### Selection of crystals that contain cadmium by elastic constant C11

The question addressed here is which of 14 crystals that contain cadmium has an elastic constant C11 of 95 GPa, within 5 GPa. The elastic constant C11 is calculated for one candidate at a time with PBE in CP2K. Previous calculations have established the volume per atom of each candidate, and these values are summarized in the table.

| candidate | volume per atom (Å³) |
|---|---|
| CdSnAs2 (I-42d) | 29.8 |
| In2CdO4 (spinel) | 14.7 |
| TlCd3 (R-3m) | 25.5 |
| CdS (rock salt) | 21.0 |
| CdZnS2 (R3m) | 23.2 |
| CdGeAs2 (I-42d) | 26.5 |
| RbKCd2F6 (Fm-3m) | 18.3 |
| ScCd (CsCl type) | 22.3 |
| CdPbSe2 (P3m1) | 35.0 |
| CsCdF3 (cubic perovskite) | 19.2 |
| CdHg2Te2Se (P3m1) | 35.0 |
| Cd2TeSe (P3m1) | 33.1 |
| CdPtS2 (P4/mmm) | 18.3 |
| ZnCd2S3 (P3m1) | 24.2 |

Prior results for crystals that contain cadmium suggest that the elastic constant C11 is mostly lower where the volume per atom is larger, and the search makes use of this relation.

The initial candidate, TlCd3, gives a value of 33 GPa.

Because this value is below the target, the next calculation concerns In2CdO4, whose volume per atom is smaller, at 14.7 Å³. It returns 161 GPa.

A straight line through the last two results places the target at a volume per atom of about 20.3 Å³. Among the remaining candidates, CdS comes nearest, with 21.0 Å³, and gives 120 GPa.

A linear estimate based on the last two calculations gives a volume per atom of approximately 24.8 Å³. The search continues with ZnCd2S3, whose volume per atom of 24.2 Å³ is the nearest available, and obtains 87 GPa.

A linear estimate from the last two results puts the target near a volume per atom of 23.4 Å³. Of the candidates still available, CdZnS2, at 23.2 Å³, is closest, and its calculation yields 92 GPa.

This crystal is therefore the one sought, and the search concludes.